For TiWC (P3m1), the pressure is to be found at which the density comes to 11.166 g/cm³ ± 0.020 g/cm³. Each setting is calculated with r2SCAN in VASP. Within this protocol, a run can be made at each of 0, 2.5, 5 and 10 GPa, and at no setting outside this list.

The first run, at 0 GPa, gives 10.764 g/cm³. The value so far is too low. Since pressure raises the density, the next run moves to 2.5 GPa, which gives 10.868 g/cm³. The last two runs, joined by a straight line, point to roughly 9.7 GPa. The closest setting that can be used is 10 GPa, and it yields 11.159 g/cm³. That is within the tolerance, and no further run is needed.